Search among films that contain tin for a set surface energy

Goal: among 9 films that contain tin, find one with a surface energy of 0.84 J/m² (tolerance 0.05 J/m²). Each candidate is calculated separately in VASP at the PBEsol level.

From previous calculations, the mean nearest-neighbour distance of each candidate is listed below.

| candidate | crystal structure | film | mean nearest-neighbour distance (Å) |
|---|---|---|---|
| OsSnS(100) | Pmn2_1 | 6.1 Å | 2.3634 |
| ZrSnO4(001) | I4_1/amd | 3.4 Å | 1.8212 |
| HgPtSn(110) | half-Heusler | 6.8 Å | 2.7406 |
| GeSn2N4(010) | P2_1/m | 8.3 Å | 1.9004 |
| WSnTe2S2(110) | Imm2 | 5.4 Å | 2.4913 |
| Sn2Pb3Se4S(11-20) | R3m | 4.2 Å | 2.7319 |
| ZrSnS4(110) | Imma | 7.7 Å | 2.4422 |
| Au2SnTe3(100) | Imm2 | 4.6 Å | 2.6569 |
| Mg2Sn(111) | antifluorite | 3.9 Å | 2.8596 |

For films that contain tin, earlier results link a larger mean nearest-neighbour distance with a lower surface energy in most cases. Candidates are picked with this in mind.

Beginning with OsSnS(100) gives 1.52 J/m².

To bring the value down, HgPtSn(110) is chosen (mean nearest-neighbour distance 2.7406 Å, larger). Result: 0.85 J/m².

Match found. The search ends with this crystal.